At which share of In replaced by Al does GaIn3P4 (P-43m) reach a mean nearest-neighbour distance of 2.4751 Å, within 0.0050 Å? We settle this with PBE calculations done in Quantum ESPRESSO 7.5. The available settings are 0, 33.3, 66.7 and 100 %, and any answer must come from this list.

A first run at 33.3 % yields 2.4439 Å. Too low, and with one run we do not know in which direction to change the setting. The second run, at 66.7 %, gives 2.4145 Å.

That moved away from the target, so we turned around and ran 0 %, which gives 2.4777 Å. That result falls inside the tolerance, and the search ends after three runs.